Selecting among crystals of two elements by density

Which of 13 crystals of two elements has a density of 4.24 g/cm³, within 0.20 g/cm³? Calculations in SIESTA with vdW-DF2 answer this, one candidate after another. For every candidate, the mean atomic mass is known beforehand. The following table gives it.

```json
[
  {"candidate": "FeO2 (Fd-3m)", "mean atomic mass (u)": 29.28},
  {"candidate": "Zr2Cu (I4/mmm)", "mean atomic mass (u)": 82.00},
  {"candidate": "NaCl (rock salt)", "mean atomic mass (u)": 29.22},
  {"candidate": "SiO2 (P6_222)", "mean atomic mass (u)": 20.03},
  {"candidate": "CS2 (rutile)", "mean atomic mass (u)": 25.38},
  {"candidate": "Ta2O5 (Cmmm)", "mean atomic mass (u)": 63.13},
  {"candidate": "CsF (rock salt)", "mean atomic mass (u)": 75.95},
  {"candidate": "Li3Zn (Fm-3m)", "mean atomic mass (u)": 21.55},
  {"candidate": "CsCl (rock salt)", "mean atomic mass (u)": 84.18},
  {"candidate": "ZnO (zinc blende)", "mean atomic mass (u)": 40.69},
  {"candidate": "TaCu (NiAs type)", "mean atomic mass (u)": 122.25},
  {"candidate": "Ti8O13 (R-3)", "mean atomic mass (u)": 28.14},
  {"candidate": "V2N (I4_1/amd)", "mean atomic mass (u)": 38.63}
]
```

For crystals of two elements, earlier results link mean atomic mass and density. When the mean atomic mass is higher, the density is mostly higher as well. This guides the search. The first candidate is Li3Zn. Its density comes out at 2.25 g/cm³. The result is too low. The search moves to a higher mean atomic mass. The next candidate is ZnO, at 40.69 u. It yields 5.18 g/cm³. The last two results define a straight line. That line reaches the target at a mean atomic mass of about 34.55 u. Of the candidates left, V2N is nearest (38.63 u). It yields 5.80 g/cm³. With V2N, the value moved the wrong way. The rule of thumb does not hold here. The mean atomic mass alone does not decide the result. We continue. Since the result is too high, the next candidate has a lower mean atomic mass. It is CS2, whose mean atomic mass is 25.38 u. The calculation gives 1.49 g/cm³. Drawing a straight line through the two latest results gives a mean atomic mass of about 33.83 u. The nearest candidate left is FeO2, with a mean atomic mass of 29.28 u. Its result is 4.36 g/cm³. The value meets the target of 4.24 g/cm³. The search ends with this crystal.